The task is to find which of 10 crystals that contain lithium has an elastic constant C44 of 93.5 GPa, within 3.0 GPa. The elastic constant C44 is calculated for one candidate at a time with PET-MAD-S 1.6+D3(BJ) in UPET 0.3.1.

Earlier calculations provide the volume per atom for the candidates as follows.

| candidate | structure | volume per atom (Å³) |
|---|---|---|
| LiLaBr4 | R-3m | 27.654 |
| LiTiAlPd | F-43m | 14.139 |
| Li2AgPSe4 | I-42m | 22.532 |
| Li3BiSe3 | R3c | 22.132 |
| LiZrAlPd | F-43m | 15.635 |
| LiSbBr4 | R-3m | 26.438 |
| LiAsBr4 | R-3m | 23.927 |
| LiGaTeS | R3m | 24.480 |
| LiIn3P2Te2 | P-4m2 | 28.448 |
| LiHfAlPd | F-43m | 15.369 |

In crystals that contain lithium, the elastic constant C44 is mostly lower when the volume per atom is larger, as earlier results show. The search uses this trend to pick candidates.

The first run, for LiIn3P2Te2, yields an elastic constant C44 of 20.2 GPa. With the value too low, LiZrAlPd follows, with a smaller volume per atom of 15.635 Å³. It yields 83.1 GPa. Since the value is below the target, a crystal with a smaller volume per atom is chosen next. This is LiTiAlPd, at 14.139 Å³, and it gives 96.9 GPa. A straight line through the last two results puts the target at a volume per atom of about 14.508 Å³. Of the remaining candidates, LiHfAlPd comes nearest, at 15.369 Å³, and gives 91.9 GPa. The result is close enough to the target, and the search stops at this crystal.